The aim is to find the biaxial strain in the (10-10) plane at which the minimum direct gap of WS2 (R3m) reaches 1.957 eV, to within 0.009 eV. This is answered with PBE+D3(BJ) calculations in VASP. Runs may be carried out at -2, -1, 0, +1 and +2 %, and at no other settings.

At 0 %, the starting point, the result is 1.919 eV. Too low so far. A second run, needed to establish the direction, is made at −2 % and returns 1.990 eV. A straight line through the last two runs reaches the target at about −1.1 %. The nearest available setting is −1 %, which gives 1.955 eV. The result is within tolerance, which concludes the search.